The task is to find the biaxial strain in the (001) plane at which SnO (P4/nmm) has an in-plane stress of 3.8 GPa, to within 0.4 GPa. Calculations with PBE+D3(BJ), run in VASP, are used for this. For this question, the available settings are -2.4, -1.2, +1.2 and +2.4 % only.

The first run, at −2.4 %, gives −4.3 GPa. The value so far is too low. Since more stretching needs more tensile stress, the next setting is +1.2 %, which gives 1.9 GPa. From a linear estimate based on the last two runs, the target should be reached at roughly +2.3 %. The nearest available setting is +2.4 %, so the next run is made there. It gives 3.6 GPa. This agrees with the target of 3.8 GPa to within the tolerance, which ends the search after three runs.